We want the pressure that brings the maximum zone-centre phonon frequency without LO shift of B2PN (Cmm2) to 1252.1 cm⁻¹, with a tolerance of 0.8 cm⁻¹. To find it, we run calculations with PBE+D3(BJ) in VASP 6.6.1 at several settings. Only the settings 0, 1.5, 3, 4.5 and 6 GPa are open to us, so we work with these.

At 0 GPa, the first calculation gives 1241.4 cm⁻¹. We began at one end of the range and got a value below the target. The search can only continue in one direction now. Trying 1.5 GPa gives 1250.7 cm⁻¹. Since the last change went the right way but not far enough, the next setting is 4.5 GPa. It gives 1258.5 cm⁻¹.

Now the target is bracketed by 1.5 GPa and 4.5 GPa. We pick 3 GPa, between the two, and get 1252.6 cm⁻¹. The result falls within the tolerance, so the search is finished after four runs. To hit 1252.1 cm⁻¹ exactly, interpolation between the runs suggests a setting of about 2.61 GPa.